Biaxial strain in the (001) plane required for a given density of Al2NiRu (P4/mmm)

The objective is a density of 6.877 g/cm³ for Al2NiRu (P4/mmm), to within 0.030 g/cm³, by adjusting the biaxial strain in the (001) plane. Each run is a PBE calculation in VASP. Only the following settings can be evaluated: -3, -1.5, 0, +1.5 and +3 %.

At −1.5 %, the initial run gives 7.005 g/cm³. The value so far is too high. Since stretching a crystal usually lowers its density, the next run uses 0 %, which gives 6.877 g/cm³. The search ends at 0 %, where the value is 6.877 g/cm³, within the tolerance of the target.